The target is a density of 7.32 g/cm³ for Zr2HfCo6Si6 (C2/m), within 0.02 g/cm³. To find the biaxial strain in the (001) plane that gives it, runs with PBEsol in VASP 6.6.1 were made. Only the following settings are available for the runs: -1.6, -0.8, 0, +0.8 and +1.6 %.

A first run at -1.6 % results in 7.63 g/cm³.

It is known that stretching a crystal usually lowers its density. As the current value is too high, the next setting is 0 %, and it gives 7.47 g/cm³.

The last two runs, joined by a straight line, point to about +1.50 %. Taking the nearest setting, +1.6 %, gives 7.31 g/cm³.

Since the result falls within the tolerance of the target, the search ends.